# Screening crystals that contain barium for a target formation energy

The task was to identify which of 14 crystals that contain barium has a formation energy of -2.10 eV/atom within 0.09 eV/atom. The formation energy was computed successively for individual candidates with SevenNet-0 in SevenNet.

The mean atomic mass of each candidate is already known and is listed below.

\begin{tabular}{lrr}
\hline
candidate & structure & mean atomic mass (u) \\
\hline
Ba2In2O5 & Ima2 & 64.92 \\
BaNaZr2O6 & P4/mmm & 43.88 \\
Ba2TeO & R-3m & 104.56 \\
BaLiBi & P-6m2 & 117.75 \\
Ba2InAgO4 & P4/mmm & 70.17 \\
BaFe4Sb12 & Im-3 & 107.17 \\
BaSr2Ru3O9 & P4/mmm & 50.65 \\
Ba2GeTe3 & P-3m1 & 121.68 \\
BaCaTi2O6 & I-42m & 36.91 \\
BaSrHfTiO6 & Amm2 & 54.73 \\
BaFe2P2 & I4/mmm & 62.19 \\
BaZrAl2O6 & P4/mmm & 37.85 \\
Ba3TiTa2O9 & P-3m1 & 64.38 \\
Ba2HfTaO6 & Fm-3m & 73.01 \\
\hline
\end{tabular}

Earlier results establish a tendency within crystals that contain barium: those with a higher mean atomic mass mostly have a higher formation energy. The candidates were chosen with this in mind.

We began with BaSrHfTiO6, for which the formation energy is -3.28 eV/atom. With the value below the target, the search moved to Ba2TeO, a crystal with a higher mean atomic mass (104.56 u), which gives -2.03 eV/atom. As this value matches the target within the tolerance, the search ends with this crystal, after two runs in total.